### Determination of the biaxial strain in the (100) plane at which Sn4PbTe5 (I4/mmm) attains a target density

For Sn4PbTe5 (I4/mmm), the biaxial strain in the (100) plane giving a density of 6.482 g/cm³, with a tolerance of 0.010 g/cm³, was searched for. The calculations were carried out at the rSCAN level using VASP 6.6.1. Calculations can be performed only at the following settings: 0, +1, +2 and +3 %.

The search was started at +1 %. The result was 6.570 g/cm³. So far the result is too high. It is known that stretching a crystal usually lowers its density. Accordingly, +3 % is chosen as the next setting, and 6.394 g/cm³ is obtained. A linear estimate from the two most recent runs gives about +2.0 %. Since +2 % is the nearest available setting, it was used. The result was 6.481 g/cm³. The target of 6.482 g/cm³ is thus met within the tolerance, and the search is ended after three runs.